For Co2PdPtSi4 (Pm), we look for the share of Si replaced by Ge that brings the formation energy to -0.5092 eV/atom, to within 0.0100 eV/atom, using PBE calculations in CP2K. For this, the options are 0, 25, 50, 75 and 100 %, with nothing outside that list.

The first run, at 100 %, gives -0.3273 eV/atom.
Run one used an extreme setting, and its value was too high. That leaves settings on one side only, and 75 % comes next, giving -0.3817 eV/atom.
Drawing a straight line through the last two results puts the target near 16 %. We run the nearest available setting, 25 %, and get -0.5061 eV/atom.
This is close enough to -0.5092 eV/atom, and the search ends.